**Finding the share of O replaced by S that gives ZrTi3O8 (Cmmm) the mean nearest-neighbour distance we want**

Our goal here is a mean nearest-neighbour distance of 2.0812 Å for ZrTi3O8 (Cmmm), within 0.0200 Å. We vary the share of O replaced by S and calculate each setting with PBEsol in VASP 6.6.1. Here the calculations cover 0, 25, 62.5, 75 and 100 % and no other settings.

Our first try is at 25 %, and it comes out at 2.0248 Å.
That lands below the target. To see which way to go, we run a second time at 62.5 % and get 2.0756 Å.
We now hit 2.0812 Å within the tolerance, which finishes the search after two runs.